Longitudinal speed of sound among crystals of space group Pmn2_1

Goal: find, among 10 crystals of space group Pmn2_1, a crystal whose longitudinal speed of sound is within 0.2 km/s of 7.1 km/s. The longitudinal speed of sound of each candidate is calculated separately with PBEsol in VASP 6.6.1. The mean atomic mass of each candidate is known in advance:

```
candidate  mean atomic mass (u)
GaInS2                       62
ZrTiN                        51
Zn2TeSe                      84
Mg2TeSe                      64
CdTeO4                       51
In2PBr                       85
GaInTeS                      86
FeSeS                        56
TiSiO4                       23
Cd2TeS                       96
```

Earlier results for crystals of space group Pmn2_1 show that those with a higher mean atomic mass mostly have a lower longitudinal speed of sound. This guides the choice of candidates.

The first candidate is TiSiO4, with a longitudinal speed of sound of 10.2 km/s.

Since the value is above the target, the next candidate has a higher mean atomic mass: ZrTiN at 51 u, giving 7.4 km/s.

Linear estimate from the last two results: a mean atomic mass of about 54 u. Nearest remaining candidate: FeSeS (56 u). Result: 7.0 km/s.

The search therefore ends: this is the crystal sought.